Goal: find among 15 point defects in crystals that contain ruthenium a crystal whose substitution energy is −1.2 eV, within 0.1 eV. Each candidate was calculated separately with PET-MAD-S 1.6 in UPET 0.3.1.

The distance to the site's neighbours of each candidate was already known from earlier calculations and is listed below.

| candidate | crystal structure | defect | mean distance to neighbours (Å) |
|---|---|---|---|
| TiNbAl2Ru4 | R-3m | Hf-doped, cell of 32 atoms | 2.6794 |
| Al2CuRu | P4/mmm | Si-doped, cell of 32 atoms | 2.7273 |
| Rh2Ru5 | C2/m | Au-doped, cell of 35 atoms | 2.7400 |
| TiRu | CsCl type | Sc-doped, cell of 32 atoms | 2.7179 |
| RuO2 | P4_2/mnm | Ge-doped, cell of 24 atoms | 1.9089 |
| ThRu2Ge2 | I4/mmm | Bi-doped, cell of 25 atoms | 2.6774 |
| LaRuSi | P4/nmm | As-doped, cell of 24 atoms | 2.5395 |
| NbRu3 | Cu3Au type | Hf-doped, cell of 32 atoms | 2.7814 |
| Ru2SiGe | P4/mmm | Cu-doped, cell of 32 atoms | 2.6322 |
| Al3Ru2 | I4/mmm | Cd-doped, cell of 45 atoms | 2.8217 |
| Al2Ru | I4/mmm | Ge-doped, cell of 48 atoms | 2.8066 |
| Ru | hcp | Ta-doped, cell of 36 atoms | 2.7118 |
| TiAlRu2 | Heusler | Si-doped, cell of 32 atoms | 2.5736 |
| TaAlRu2 | P4/mmm | Pt-doped, cell of 32 atoms | 2.8734 |
| RuBiO3 | R3c | Pb-doped, cell of 30 atoms | 2.5515 |

The choice followed earlier results for point defects in crystals that contain ruthenium, in which a larger distance to the site's neighbours was mostly accompanied by a higher substitution energy. First calculated was Ta-doped Ru, with a substitution energy of −0.8 eV. This was too high, so a crystal with a smaller distance to the site's neighbours came next: Si-doped TiAlRu2, whose distance to the site's neighbours is 2.5736 Å. It gave −0.7 eV. For Si-doped TiAlRu2, the value moved away from the target, which showed that the distance to the site's neighbours was not the only factor. We carried on with the search. Since the result was too high, we chose As-doped LaRuSi, with a smaller distance to the site's neighbours (2.5395 Å). Its result was −0.4 eV. As-doped LaRuSi did not follow the rule of thumb: its result lay further from the target. The distance to the site's neighbours was not all that mattered, so we kept going. Since the result was too high, we chose Ge-doped RuO2, with a smaller distance to the site's neighbours (1.9089 Å). Its result was −1.2 eV. Ge-doped RuO2 gave −1.2 eV, which met the target. That was four runs in total.